## Finding a crystal with a given maximum zone-centre phonon frequency without LO shift among crystals that contain aluminium

In this example we search 12 crystals that contain aluminium for a maximum zone-centre phonon frequency without LO shift of 460 cm⁻¹, allowing 20 cm⁻¹, and we calculate the maximum zone-centre phonon frequency without LO shift of one candidate at a time with PBEsol in the unnamed code.

For each candidate the mean atomic mass is already known, as the following table shows.

| candidate | mean atomic mass (u) |
|---|---|
| Ti2AlW (P4_2/mmc) | 76.6 |
| TaAlAgRu (I-4m2) | 104.2 |
| AlGaS5 (I-4) | 36.7 |
| Al2NiRu (P4/mmm) | 53.4 |
| TiAl5Ir (P4/mmm) | 53.6 |
| VAlFe2 (Heusler) | 47.4 |
| Ti3Al2WC2 (P3m1) | 50.7 |
| Ta2Al5Rh (P4/mmm) | 75.0 |
| Al2B4AsP5 (Pmm2) | 27.2 |
| Al2CuAu (P3m1) | 78.6 |
| TaAlCoRu (P4mm) | 92.0 |
| Li2TiAl (Heusler) | 22.2 |

For crystals that contain aluminium, earlier results suggest that the mean atomic mass and the maximum zone-centre phonon frequency without LO shift tend to move in opposite directions: a higher mean atomic mass mostly comes with a lower maximum zone-centre phonon frequency without LO shift. This helps us choose among the candidates.

We start with TaAlAgRu, whose maximum zone-centre phonon frequency without LO shift comes out as 281 cm⁻¹. As the last result is too low, we pick Ta2Al5Rh, whose mean atomic mass of 75.0 u is lower, and find 344 cm⁻¹. To raise the result, a candidate with a lower mean atomic mass is selected: TiAl5Ir (53.6 u), giving 368 cm⁻¹. Since the value is too low, the search turns to a lower mean atomic mass, choosing AlGaS5 (36.7 u). It gives 466 cm⁻¹. This crystal thus meets the target of 460 cm⁻¹ within the tolerance, and the search is complete after four runs.